Finding the biaxial strain in the (001) plane that gives Ti4Si3Ge (P2/m) a target strain normal to the plane

The question here is at which biaxial strain in the (001) plane the strain normal to the plane of Ti4Si3Ge (P2/m) reaches -0.776 %, within 0.200 %. We answer it with PBEsol calculations in VASP. Only the following settings are available for runs: -1.6, -0.8, +0.8 and +1.6 %.

Running at +1.6 % first, we obtain -1.402 %. So far the value is too low, and a crystal that is stretched in a plane usually gets thinner across it. That points to +0.8 % as the next setting, and it gives -0.712 %. That is close enough to -0.776 %, and the search ends after two runs.